The task was to set the biaxial strain in the (11-20) plane so that Al2Ga2InP5 (R3m) had a density of 3.54 g/cm³, within 0.01 g/cm³. Calculations with PBEsol in VASP answered it. The available settings were -3, -1.5, 0, +1.5 and +3 %. No others could be used.

We started at 0 %. The result was 3.62 g/cm³. So far the result was too high. It is known that stretching a crystal usually lowers its density. That pointed to +3 % as the next setting. The run gave 3.47 g/cm³. We drew a straight line through the last two results. It hit the target near +1.6 %. We ran the closest setting, +1.5 %, and got 3.54 g/cm³. This lay within the tolerance of the target, so we stopped.